**Screening crystals that contain nickel for a target formation energy**

Target: a formation energy of -0.400 eV/atom within 0.020 eV/atom, among 9 crystals that contain nickel. Each candidate is calculated in turn with PBEsol in VASP. Below are the mean nearest-neighbour distances of all candidates, as calculated earlier.

| candidate | structure | mean nearest-neighbour distance (Å) |
|---|---|---|
| Ni2IrSi2Ge | Pm | 2.37 |
| Al2Ni2Cu3Pt3 | Pm | 2.53 |
| Ni2AuPtSi4 | Pm | 2.35 |
| CoNi6PtSi8 | Pm | 2.28 |
| Ti2CoNiO6 | R3 | 1.90 |
| Ta3NiSi4 | Pm | 2.40 |
| Ni4SiGe3 | Pm | 2.31 |
| HfNi6Si3Ge3 | P-6m2 | 2.40 |
| Mg3Ni8Pd | P-4m2 | 2.48 |

In earlier results for crystals that contain nickel, mean nearest-neighbour distances and formation energies mostly rise together: a larger mean nearest-neighbour distance usually means a higher formation energy. This guides the choice.

For Ni2IrSi2Ge, the first candidate, formation energy is -0.468 eV/atom. Since the target is undershot, the next candidate is Ta3NiSi4, whose mean nearest-neighbour distance is larger at 2.40 Å, and it returns -0.405 eV/atom. Close enough to -0.400 eV/atom, so this is the crystal sought.